Crystals of space group P4/mmm screened for a target formation energy

Target: formation energy of -1.4966 eV/atom, within 0.1000 eV/atom, among 12 crystals of space group P4/mmm. Method PBEsol, program VASP 6.6.1, one candidate per run. Values of mean nearest-neighbour distance for the candidates are known from earlier calculations and are given in the following table.

```
candidate,mean nearest-neighbour distance (Å)
LiAgO,2.06
Mg2HfTiO6,2.07
NbMoSi4,2.63
Cd7Sb,3.09
HgPbBi2,3.30
Sc5AlN6,2.15
Zn2AuRe,2.70
HfCo2Si,2.46
LiTiO2,1.97
InCuAg2,2.80
Hg2TeS,2.87
Al2RhIr,2.58
```

Earlier results for crystals of space group P4/mmm show that those with a larger mean nearest-neighbour distance mostly have a higher formation energy. This trend, which holds for crystals of space group P4/mmm, was used to guide the choice. First run, Cd7Sb: formation energy 0.0520 eV/atom. Above target, hence a candidate with a smaller mean nearest-neighbour distance: HfCo2Si (mean nearest-neighbour distance 2.46 Å) gives -0.5291 eV/atom. To bring the value down, LiAgO is calculated (mean nearest-neighbour distance 2.06 Å, smaller): -0.9523 eV/atom. This is too high, so a crystal with a smaller mean nearest-neighbour distance is taken next: LiTiO2, with 1.97 Å. It gives -2.7415 eV/atom. Result after four runs: the interval from 1.97 Å to 2.06 Å is indicated for the mean nearest-neighbour distance, but no candidate left untried lies inside it. The nearest value was -0.9523 eV/atom, found for LiAgO. The search is recorded as ending without a match.